Among 10 crystals of space group Pmma, one with a transverse speed of sound of 3.77 km/s ± 0.07 km/s is to be found. SevenNet-l3i5 calculations in SevenNet 0.13.0 are made for one candidate at a time. The mean nearest-neighbour distance of each candidate, known from earlier calculations, is listed in the table below.

```
candidate  mean nearest-neighbour distance (Å)
SiSn                                    2.5101
WMoN2                                   2.1883
TaNbC2                                  2.2452
GeSn                                    2.5939
TiSiO4                                  1.6889
HfRuSi2                                 2.5420
TaNbN2                                  2.2249
PtW                                     2.7544
HfPdSi2                                 2.5691
TaNbP2                                  2.5153
```

The candidates were chosen with the help of a trend seen in earlier results for crystals of space group Pmma: where the mean nearest-neighbour distance is larger, the transverse speed of sound is mostly lower.

WMoN2 is calculated first, and its transverse speed of sound comes out as 3.25 km/s. Since the value is too low, a smaller mean nearest-neighbour distance is looked for. TiSiO4 (1.6889 Å) is chosen and gives 3.81 km/s. The target of 3.77 km/s is met within the tolerance, so this crystal is the one that was looked for.